### Thickness of a film with (110) faces and the ionisation energy of LiCl (rock salt)

At which thickness of a film with (110) faces does the ionisation energy of LiCl (rock salt) come to 6.822 eV, within a tolerance of 0.010 eV? This is established through calculations with PBE+D3 using PySCF 2.15.1. The atomic positions and cell shapes were taken from earlier relaxations carried out with PBEsol. Calculations can be performed only at the following settings: 3.6, 7.2, 10.7 and 14.3 Å.

An initial calculation at 3.6 Å yields 7.166 eV.

A result above the target at the outermost setting leaves only one direction open for the search. The calculation proceeds to 7.2 Å, which gives 6.901 eV.

The last run approached the target but did not reach it. Continuing in the same direction, a calculation at 10.7 Å returns 6.820 eV.

The value falls within the accepted tolerance, which brings the search to an end after three runs.

All of the runs are collected below, in the sequence in which they were made.

\begin{tabular}{lr}
\hline
thickness (Å) & ionisation energy (eV) \\
\hline
3.6 & 7.166 \\
7.2 & 6.901 \\
10.7 & 6.820 \\
\hline
\end{tabular}